# Biaxial strain in the (100) plane as a control on the volume per atom of BaZr2PbO6 (Pmm2)

I sought the biaxial strain in the (100) plane at which the volume per atom of BaZr2PbO6 (Pmm2) comes to 14.321 Å³ with a tolerance of 0.050 Å³, running PBEsol calculations in SIESTA 5.4.2 at several settings. The available data are limited to the settings -1.5, 0, +1.5 and +3 %.

At +3 %, the starting point, the result is 15.242 Å³.

The search has so far produced a value that is too high. As stretching a crystal usually gives it more volume, the setting to try next is +1.5 %. Its result is 14.933 Å³.

Drawing a straight line through the two most recent points, I expect the target at about -1.5 %. The nearest setting I can use is -1.5 %, giving 14.317 Å³.

The search ends at -1.5 % with 14.317 Å³, within tolerance of the target, after three runs.